Setting the strain normal to the plane of Ge3Sn (P-3m1) by biaxial strain in the (0001) plane

This memo records a search for the biaxial strain in the (0001) plane at which Ge3Sn (P-3m1) has a strain normal to the plane of 0.510 %, within 0.050 %, using LDA in CP2K 2026.2. The accessible settings are limited to -1.6, -0.8, +0.8 and +1.6 %.

Run 1 at +1.6 %: -0.561 %. Value so far: too low. Known behaviour: a crystal that is stretched in a plane usually gets thinner across it. Next setting: -0.8 %, result 0.271 %. A straight line through the last two runs reaches the target at about -1.49 %. The nearest available setting is -1.6 %, which gives 0.531 %. The result meets the target of 0.510 % within tolerance. The search ends after three runs.